At which share of C replaced by N does the density of HfC (rock salt) reach 12.91 g/cm³, give or take 0.06 g/cm³? Calculations with MS2 in VASP 6.6.1 can answer that. The possible settings are 0, 25, 50, 75 and 100 %. Runs at other values are not an option.

A first calculation at 50 % yields 13.47 g/cm³.

It is too high so far, but one run alone cannot tell us which way to move. A second run at 25 % gives 13.18 g/cm³.

On a straight line through the last two points, the target sits at about 2 %. The closest setting available is 0 %, with a result of 12.90 g/cm³.

This meets the target of 12.91 g/cm³ within the tolerance, so no further runs are needed. In all, the search took three runs.